**Data on Re2WMoTe8 (Pm): pressure and the resulting mean nearest-neighbour distance**

Runs with PBE+D3(BJ) in VASP are used to find the pressure at which Re2WMoTe8 (Pm) has a mean nearest-neighbour distance of 2.6840 Å, to within 0.0010 Å. Calculations are available only at the following settings: 0, 1.5, 3 and 6 GPa.

At 1.5 GPa, the first run yields 2.6912 Å.

Because pressure usually brings the atoms closer together, a value that is too high points the search towards 3 GPa, where the result is 2.6845 Å. At 3 GPa, with 2.6845 Å, the target of 2.6840 Å is met after two runs.